# Pressure as a control on the band gap of InAlN2 (P3m1)

The aim here is to find the pressure at which InAlN2 (P3m1) attains a band gap of 1.18 eV, to within 0.01 eV. The band gap is computed with PBE+D3(BJ) in GPAW. No settings other than 0, 5, 10, 15 and 20 GPa were considered in the runs.

A first calculation at 15 GPa gives a value of 1.14 eV. This is too low, and a single run does not show which way to go, so a second run is made at 5 GPa. It gives 1.03 eV. From a linear estimate based on the last two runs, the target should lie near 18.6 GPa. A run at the nearest available setting, 20 GPa, gives 1.19 eV. The value falls within the tolerance, and the search stops here, having used three runs.

The runs discussed so far are gathered below, arranged in the sequence in which they were performed.

\begin{tabular}{lr}
\hline
pressure (GPa) & band gap (eV) \\
\hline
15 & 1.14 \\
5 & 1.03 \\
20 & 1.19 \\
\hline
\end{tabular}